**Locating the biaxial strain in the (0001) plane at which TiMn2 (P6_3/mmc) reaches a target volume per atom**

The question is which biaxial strain in the (0001) plane brings the volume per atom of TiMn2 (P6_3/mmc) to 12.54 Å³, within 0.03 Å³. Calculations with PBE in Quantum ESPRESSO 7.5 answer it. The available settings are limited to -2.4, -1.2, 0, +1.2 and +2.4 %.

First run, at 0 %: 12.68 Å³. Current result: too high. Because stretching a crystal usually gives it more volume, the search moves to -1.2 %. Result: 12.52 Å³. The result lies within tolerance. Total: two runs.